Calculations with PBE in FLEUR are used to track down the share of Co replaced by Ni at which the density of states near the Fermi level of FeCoSn2 (P6/mmm) comes to 0.727 states/eV per atom, allowing a margin of 0.001 states/eV per atom. Runs are available at 0, 33.3, 66.7 and 100 % and at no other settings.

A first calculation at 100 % yields 0.717 states/eV per atom.
The search began at the edge of the range, where the result turned out too low. That narrowed the options to settings on one side only, and the following run, with 33.3 %, gives 0.730 states/eV per atom.
The runs at 33.3 % and 100 % fall on either side of the target, so the next one goes to 66.7 %, between them, giving 0.723 states/eV per atom.
The search closes without a match. The target of 0.727 states/eV per atom lies between the results for 33.3 % and 66.7 %, two adjacent settings, but both miss by more than the tolerance allows. Of the pair, 33.3 % comes nearest with 0.730 states/eV per atom. Interpolating linearly between them puts the target at about 48 %.